A search over crystals that contain phosphorus for a chosen value of density

We have 14 crystals that contain phosphorus and want one with a density of 4.09 g/cm³, allowing 0.30 g/cm³. Calculations with mBEEF in VASP are made for one candidate at a time.

Each candidate's mean atomic mass is already available. The table below collects these values.

```
candidate    structure  mean atomic mass (u)
Al2In4As5P        P3m1                 76.57
B2AsP            P-4m2                 31.88
ZnGeP2           I-42d                 49.99
TaP             I4_1md                105.96
W2P3             P-6m2                 92.12
ZnGeSbP     I2_12_12_1                 72.69
GaAlP2           I-42d                 39.66
NaLi2P         Heusler                 16.96
ZnAlPS             R3m                 38.85
BP            wurtzite                 20.89
Ta2P3            P-6m2                 90.96
ZnSiP2           I-42d                 38.85
GaAlP2           P-4m2                 39.66
Al2In4PN5         P3m1                 51.19
```

Among crystals that contain phosphorus, a higher mean atomic mass has mostly gone together with a higher density in earlier results, and this guides our choice.

We begin with Al2In4As5P, for which the calculation gives 4.87 g/cm³. The result is above the target. We therefore try ZnGeSbP, with a lower mean atomic mass of 72.69 u, and obtain 5.02 g/cm³. The value for ZnGeSbP lies further from the target, which the rule of thumb did not predict. So the mean atomic mass is not all that matters, and we go on. Since we are above the target, we choose a crystal with a lower mean atomic mass. Al2In4PN5, at 51.19 u, gives 5.60 g/cm³. The result for Al2In4PN5 moved away from the target, against the rule of thumb, so the mean atomic mass is not all that counts. We continue the search. Since we are above the target, we choose a crystal with a lower mean atomic mass. ZnAlPS, at 38.85 u, gives 3.20 g/cm³. Too low, then, and so the next candidate should have a higher mean atomic mass. We take ZnGeP2 (49.99 u) and find 4.16 g/cm³. That is close enough to the target of 4.09 g/cm³, so this crystal is our answer.